# A search over the thickness of a film with (110) faces for a target electron affinity of AlN (zinc blende)

The target is an electron affinity of 3.11 eV for AlN (zinc blende), with a tolerance of 0.01 eV. The setting to be varied is the thickness of a film with (110) faces. All runs use PBEsol in VASP 6.6.1. Calculations are available only at the following settings: 6.2, 7.7, 9.3 and 10.8 Å.

The first run, at 6.2 Å, gives 3.31 eV.

The value from the first run is too high. That run used the outermost setting, so nothing lies further in that direction. We therefore turn to 9.3 Å, and obtain 3.11 eV.

The result is close enough to 3.11 eV. The search is complete after two runs.